### Which strain along [110] under uniaxial stress gives BAs (zinc blende) the wanted minimum direct gap

At which strain along [110] under uniaxial stress does the minimum direct gap of BAs (zinc blende) come to 3.152 eV, within 0.020 eV? This was answered with GFN1-xTB calculations in tblite. Runs were possible only at -2.25, -1.5, -0.75 and 0 %.

The first run, at 0 %, gave 3.499 eV. An initial value above the target, obtained at the limit of the range, left settings on only one side to try. Next was -1.5 %: 3.271 eV. A straight line through the two latest runs gave about -2.28 % for the target, so the next run was at -2.25 %, the closest available. It gave 3.152 eV. The tolerance was met at this point, and the search for 3.152 eV was complete.